Sought: the biaxial strain in the (0001) plane that gives VSn4SeS9 (P3m1) a density of 4.494 g/cm³, within 0.009 g/cm³. All runs were made with PBE+D3(BJ) in VASP 6.6.1. No settings other than -2.4, -1.2, 0, +1.2 and +2.4 % were considered in the calculations.

The value obtained in the first run, at 0 %, is 4.562 g/cm³. The next run used +2.4 %, which gave 4.466 g/cm³. This setting was chosen on the side indicated by physics, since stretching a crystal usually lowers its density and the preceding value was too high.

A straight line through the last two runs reaches the target at about +1.7 %. The nearest available setting is +1.2 %, which gives 4.511 g/cm³. Although 4.494 g/cm³ is bracketed by the results for +1.2 % and +2.4 %, which are neighbouring settings, neither result is close enough to it. No finer setting is available. The best result is 4.511 g/cm³, for +1.2 %, and linear interpolation puts the target at about +1.7 %.

The runs are summarized in the following table in the order in which they were made.

| strain (%) | density (g/cm³) |
|---|---|
| 0 | 4.562 |
| 2.4 | 4.466 |
| 1.2 | 4.511 |